Which of the films that contain thorium has the wanted density of states near the Fermi level

Which of 16 films that contain thorium has a density of states near the Fermi level of 0.58 states/eV per atom, within 0.03 states/eV per atom? The density of states near the Fermi level is calculated for one candidate at a time, with r2SCAN in the unnamed code. Earlier calculations give the mean nearest-neighbour distance of each candidate. The table lists these values.

| candidate | crystal structure | film | mean nearest-neighbour distance (Å) |
|---|---|---|---|
| Th4CuAu(101) | – | 9 Å, Au at the surface | 2.9686 |
| Th3LaZn2(110) | Fmm2 | 9.7 Å | 2.9757 |
| ThRu2B2(001) | Fddd | 5.0 Å | 2.1629 |
| ThRh2(10-10) | P6_3/mmc | 12.1 Å | 2.6797 |
| Th3Na(111) | Cu3Au type | 8.6 Å | 3.4454 |
| Th2Ag(101) | I4/mcm | 9.1 Å | 3.0824 |
| ThN(001) | rock salt | 10.2 Å | 2.3990 |
| ThSb2(100) | P4/nmm | 10.9 Å | 3.1147 |
| Th2Cu(101) | I4/mcm | 8.9 Å | 2.9021 |
| Th4AlGa(101) | – | 9 Å, Ga at the surface | 3.0368 |
| ThPt2Si2(100) | P4/nmm | 8.5 Å | 2.5449 |
| ThAg2(11-20) | P6/mmm | 9.6 Å | 2.9403 |
| ThNi2P2(100) | P4/nmm | 8.1 Å | 2.3653 |
| Th3ZrNi4(100) | – | 14 Å, Zr at the surface | 2.6891 |
| ThGe2(110) | I4_1/amd | 4.3 Å | 2.7313 |
| ThTl3(111) | Cu3Au type | 8.2 Å | 3.2777 |

For films that contain thorium, earlier results link the mean nearest-neighbour distance and the density of states near the Fermi level. A larger mean nearest-neighbour distance mostly means a higher density of states near the Fermi level. The choice of candidates follows this rule.

First, ThRu2B2(001) is calculated. The result is 0.28 states/eV per atom. The value falls short of the target. ThN(001), whose mean nearest-neighbour distance is larger at 2.3990 Å, is calculated next. It gives 0.41 states/eV per atom. A linear estimate from the last two results gives a mean nearest-neighbour distance of about 2.7077 Å. The closest remaining candidate is Th3ZrNi4(100), at 2.6891 Å. It gives 0.93 states/eV per atom. Joining the last two results by a straight line points to a mean nearest-neighbour distance near 2.4938 Å. ThPt2Si2(100) is nearest among those left, with 2.5449 Å, and gives 0.54 states/eV per atom. A straight line through the last two points suggests a mean nearest-neighbour distance of about 2.5597 Å. The candidate left that comes nearest is ThRh2(10-10), with 2.6797 Å. It gives 0.58 states/eV per atom. This is the crystal we were looking for. No more candidates are needed.